## Worked example: which biaxial strain in the (001) plane yields the wanted minimum direct gap for SiGeSn2O8 (Pm)

The minimum direct gap of SiGeSn2O8 (Pm) depends on the biaxial strain in the (001) plane. We look for the biaxial strain in the (001) plane at which it equals 2.88 eV, within 0.01 eV. All runs use HSE06@PBE in GPAW. The geometries used here come from an earlier relaxation with PBE. Runs are possible only at the settings 0, +0.5, +1 and +1.5 %.

The first run is at 0 %. It gives 2.94 eV. The first setting lies at the end of the range. Its value is too high. So the search continues on the one side that is left, with +1 %. This gives 2.82 eV. We draw a straight line through the last two results. It meets the target near +0.50 %. We run at +0.5 %, the closest setting, and get 2.88 eV. The result agrees with the target 2.88 eV within the tolerance. We stop after three runs.